Which biaxial strain in the (0001) plane puts the mean nearest-neighbour distance of ZnHgSe2 (P3m1) at 2.520 Å, allowing 0.001 Å either way? Runs with Stillinger-Weber in LAMMPS 22 Jul 2025 provide the answer. The calculations could be run only at -0.8, 0, +0.8 and +1.6 %.

The first run, at +0.8 %, gives 2.515 Å.

A known effect guides the next step: stretching a crystal usually moves its atoms apart. The value so far is too low. So the search moves to +1.6 %. That run gives 2.520 Å.

That is within the tolerance, so the search ends here.